## Which biaxial strain in the (010) plane gives CoNiSi2 (P2_1) the wanted density

This exercise finds the biaxial strain in the (010) plane giving CoNiSi2 (P2_1) a density of 6.342 g/cm³, within 0.010 g/cm³. All runs are PET-OMat-S calculations in UPET. Only the settings 0, +1.2, +2.4 and +3.6 % are available for runs.

At +1.2 %, the first calculation yields 6.430 g/cm³. So far the result is too high. We know that stretching a crystal usually lowers its density. This points to +2.4 % as the next setting, which gives 6.344 g/cm³. This falls within the tolerance. The search is complete after two runs.